We determine the thickness of a film with (001) faces at which Ca2Sn (Pnma) has a surface energy of 0.952 J/m². The tolerance is 0.002 J/m². Calculations use PBE as implemented in Quantum ESPRESSO. Calculations are available only at 4.8, 9.6, 14.4 and 19.2 Å.

The initial setting is 9.6 Å. It yields 0.927 J/m². This value is too low. One run does not show the direction, so we try 19.2 Å. It gives 0.956 J/m².

The target lies between the results at 9.6 Å and 19.2 Å, so the next run is at 14.4 Å, between the two. It gives 0.951 J/m². With this result inside the tolerance, the search stops.